We look for a crystal with a defect formation energy of 3.55 eV, within 0.20 eV, among 15 point defects in crystals that contain nitrogen. Candidates are calculated one at a time with PBE, using VASP. Earlier calculations give the outward shift of the neighbours of each candidate, as listed below.

```
candidate   crystal structure                                                              defect  mean outward shift of neighbours (Å)
Zn3BN3                 P4/mmm                                         B vacancy, cell of 27 atoms                                  0.36
WMo3N4                  P-6m2                  N vacancy (next to 3 Mo and 3 W), cell of 31 atoms                                 -0.02
InAlN2                 Pmn2_1                                 Al-on-In antisite, cell of 32 atoms                                 -0.21
TaNbN2                  P-6m2                                        Ta vacancy, cell of 31 atoms                                  0.08
ZrHfTiN3                 I4mm                                        Zr vacancy, cell of 29 atoms                                  0.07
Al5GaN6                    R3                           N vacancy (site 4 of 4), cell of 47 atoms                                 -0.03
In4AsN3                 P-43m                                 As-on-In antisite, cell of 32 atoms                                 -0.29
AlGaIn3N5                 R3m                          In vacancy (site 2 of 3), cell of 29 atoms                                  0.11
Zr5HfN6                 P-6m2                           N vacancy (site 2 of 3), cell of 35 atoms                                  0.04
Al3As3N8                   Pm                           N vacancy (site 4 of 8), cell of 27 atoms                                  0.09
Hf4Al2CN                P-3m1                                   C-on-N antisite, cell of 32 atoms                                  0.00
Mg4Si3SnN8                 C2                          Mg vacancy (site 3 of 3), cell of 31 atoms                                  0.09
Ti2CN                    R-3m                                   C-on-N antisite, cell of 28 atoms                                 -0.01
ScGaN2                   Pmmn                                        Ga vacancy, cell of 31 atoms                                  0.12
ZrN                    I4/mmm  N vacancy, −3% biaxial strain in the (001) plane, cell of 31 atoms                                  0.03
```

For point defects in crystals that contain nitrogen, earlier results indicate that the defect formation energy is mostly higher where the outward shift of the neighbours is larger. The choice of candidates follows this trend.

First, the Al-on-In antisite in InAlN2 is calculated, giving -2.96 eV. The result is below the target. We therefore move to a crystal with a larger outward shift of the neighbours, namely the In vacancy in AlGaIn3N5 (0.11 Å), which gives 5.61 eV. A linear estimate from the last two results places the target near an outward shift of the neighbours of 0.03 Å. The closest remaining candidate is the N vacancy in ZrN (0.03 Å), which gives -0.36 eV. A straight line through the last two results puts the target at an outward shift of the neighbours of about 0.08 Å. Of the candidates left, the Ta vacancy in TaNbN2 comes nearest, at 0.08 Å, and it gives 3.53 eV. This crystal meets the requirement, and the search ends here.